# Screening crystals of space group P4/mmm for a target elastic constant C44

The search covers 11 crystals of space group P4/mmm for an elastic constant C44 of 18 GPa ± 2 GPa. Each candidate is calculated separately with SevenNet-0 in SevenNet 0.13.0. The candidates and their volumes per atom, from earlier calculations:

| candidate | volume per atom (Å³) |
|---|---|
| Zr2SeN | 16.32 |
| SrEuSe2 | 30.37 |
| NiCu2Ag | 13.12 |
| La2NiSiO6 | 11.31 |
| CrGa2Fe | 12.79 |
| Ba2TaSnO6 | 14.91 |
| TaCo6W | 11.91 |
| Fe2PtRu | 13.71 |
| Nb3Co12Mo | 12.06 |
| TaW2Mo | 16.49 |
| NaInSe | 33.05 |

Among crystals of space group P4/mmm, a larger volume per atom has mostly gone with a lower elastic constant C44 in earlier results. The search uses this to choose candidates.

The first candidate is TaCo6W, with an elastic constant C44 of 99 GPa. The result is above target. Next is NaInSe, with a larger volume per atom of 33.05 Å³, giving 3 GPa. Estimating linearly, the target corresponds to a volume per atom of about 29.75 Å³. SrEuSe2, at 30.37 Å³, is run next and gives 17 GPa. The result lies within the tolerance, so the search stops at this crystal.